The task is to find the strain along [0001] under uniaxial stress at which WMo2N3 (P-3m1) has a mean nearest-neighbour distance of 2.179 Å, give or take 0.001 Å. We use r2SCAN in VASP and try one setting after another. Only -1, 0, +1 and +2 % are available as settings for the runs, and any answer must be chosen from among them.

A first run at 0 % gives us 2.172 Å. With a value that is too low, we can use what physics tells us to pick the next setting. In this case stretching a crystal usually moves its atoms apart, which points toward +2 %, and that setting gives 2.182 Å.

From a linear estimate based on the latest two runs, the target should be reached at about +1.4 %. We choose +1 % as the nearest setting and obtain 2.177 Å. The search stops at this point because the target 2.179 Å falls between the results of the neighbouring settings +1 % and +2 %, and both lie outside the tolerance. The closer one is +1 %, giving 2.177 Å. Interpolating along a straight line between the two results places the target at about +1.4 %.